Which pressure brings the density of GaBN2 (P-6m2) to 3.757 g/cm³ within 0.020 g/cm³? Runs with rev-vdW-DF2 in VASP 6.6.1 answer this. We can only run the calculations at 0, 1, 2, 3 and 4 GPa.

Starting at 0 GPa yields 3.535 g/cm³. The current value is too low, and pressure raises the density. We therefore try 1 GPa and get 3.666 g/cm³. The linear estimate is about 1.7 GPa. We use 2 GPa, the nearest setting, and obtain 3.769 g/cm³. The value is close enough. The search ends after three runs.

The table below lists all runs in the order they were made.

\begin{tabular}{lr}
\hline
pressure (GPa) & density (g/cm³) \\
\hline
0 & 3.535 \\
1 & 3.666 \\
2 & 3.769 \\
\hline
\end{tabular}